# Locating a wanted formation energy among crystals of space group Cm that contain arsenic

This entry searches 9 crystals of space group Cm that contain arsenic for a formation energy of −0.18 eV/atom within 0.01 eV/atom, calculating one candidate at a time by MACE-MPA-0 in MACE. Earlier calculations give the following values of volume per atom for the candidates.

\begin{tabular}{lr}
\hline
candidate & volume per atom (Å³) \\
\hline
Ga5As4P & 23.0 \\
AlIn5As6 & 28.5 \\
Ga5InAs6 & 24.7 \\
Al8In2As5P5 & 23.0 \\
GaIn5SbAs5 & 29.8 \\
Ca2Si2AsP2Br3 & 27.2 \\
AlGa2InBi3As & 31.9 \\
Ga3AsP2 & 21.7 \\
Ga3In2Sb2As3 & 28.5 \\
\hline
\end{tabular}

In earlier results for crystals of space group Cm that contain arsenic, crystals with a larger volume per atom mostly had a higher formation energy. I rely on this when picking the next candidate.

Ca2Si2AsP2Br3 comes first and gives −0.73 eV/atom. Since the result lies below the target, I choose a candidate with a larger volume per atom. It is AlGa2InBi3As (31.9 Å³), and the result is −0.03 eV/atom. Drawing a straight line through the two latest results, I expect the target at a volume per atom of roughly 30.9 Å³. Among those left, GaIn5SbAs5, at 29.8 Å³, is nearest, and I obtain −0.23 eV/atom. After three runs, I have not found a suitable crystal. The results and the search rule place the volume per atom of the wanted crystal between 29.8 Å³ and 31.9 Å³, and no candidate left untried lies in that interval. The nearest value I obtained was −0.23 eV/atom, for GaIn5SbAs5.